The aim is to find which of 13 sheets that contain molybdenum has an energy above the bulk of 0.493 J/m² within 0.003 J/m². Calculations with PET-OMat-S+D3(BJ) in UPET treat the candidates one after the other. We list the mean nearest-neighbour distance of all candidates, taken from earlier calculations, in the table below.

```json
[
  {"candidate": "W2MoSe3S3", "form": "single layer", "mean nearest-neighbour distance (Å)": 2.4457},
  {"candidate": "WMoSe4", "form": "3 layers", "mean nearest-neighbour distance (Å)": 2.5307},
  {"candidate": "Mo2TeS3", "form": "2 layers", "mean nearest-neighbour distance (Å)": 2.4501},
  {"candidate": "WMoTeSe3", "form": "2 layers", "mean nearest-neighbour distance (Å)": 2.5635},
  {"candidate": "WMoTe2S2", "form": "single layer", "mean nearest-neighbour distance (Å)": 2.5067},
  {"candidate": "Mo3TeSe4S", "form": "single layer", "mean nearest-neighbour distance (Å)": 2.5066},
  {"candidate": "WMo2S6", "form": "single layer", "mean nearest-neighbour distance (Å)": 2.4032},
  {"candidate": "W2MoSeS5", "form": "2 layers", "mean nearest-neighbour distance (Å)": 2.4170},
  {"candidate": "WMo2Se3S3", "form": "single layer", "mean nearest-neighbour distance (Å)": 2.4430},
  {"candidate": "WMo2Se6", "form": "2 layers", "mean nearest-neighbour distance (Å)": 2.5295},
  {"candidate": "WMoSe2S2", "form": "3 layers", "mean nearest-neighbour distance (Å)": 2.4422},
  {"candidate": "WMoS4", "form": "single layer", "mean nearest-neighbour distance (Å)": 2.4043},
  {"candidate": "Mo3SeS5", "form": "2 layers", "mean nearest-neighbour distance (Å)": 2.4105}
]
```

Earlier results for sheets that contain molybdenum show that those with a larger mean nearest-neighbour distance mostly have a higher energy above the bulk, and this guides the choice of candidates.

For Mo3SeS5, the first candidate, the calculation gives 0.521 J/m². To bring the value down, we move to WMo2S6, which has a smaller mean nearest-neighbour distance (2.4032 Å). Its result is 0.489 J/m². This is too low, so we turn to a crystal with a larger mean nearest-neighbour distance: WMoS4, with a mean nearest-neighbour distance of 2.4043 Å, gives 0.493 J/m². This makes it the crystal sought, and the search stops here.